## Finding the pressure at which SiGeO4 (P-6m2) reaches a target lattice parameter c

Calculations with r2SCAN in VASP 6.6.1 are used to find the pressure at which the lattice parameter c of SiGeO4 (P-6m2) equals 8.7603 Å to within 0.0080 Å. Only the settings 0, 2, 4 and 8 GPa were available for the runs.

The first run, at 0 GPa, gives 8.8458 Å.
It is known that pressure usually shortens the lattice parameters. With the present value too high, the next run therefore uses 2 GPa, which yields 8.8036 Å.
Drawing a straight line through the last two results puts the target at about 4.1 GPa, so the next run is at 4 GPa, the nearest setting available. It gives 8.7635 Å.
The tolerance is satisfied at this point, which concludes the search.